We wanted to find the biaxial strain in the (0001) plane at which TaN (WC type) had a volume per atom of 10.47 Å³, give or take 0.03 Å³. For that we ran PBEsol in Quantum ESPRESSO 7.5. Only the settings -3, -2, -1 and 0 % are admissible for the calculations.

At 0 %, the starting point, the calculation gave 10.62 Å³.

At this point the value was too high. We knew that stretching a crystal usually gives it more volume, so we moved to −2 %, which gave 10.28 Å³.

We drew a straight line through the last two points, which hit the target near −0.9 %. We ran at −1 %, the closest setting we had, and got 10.45 Å³.

So we had hit the target within the tolerance and stopped.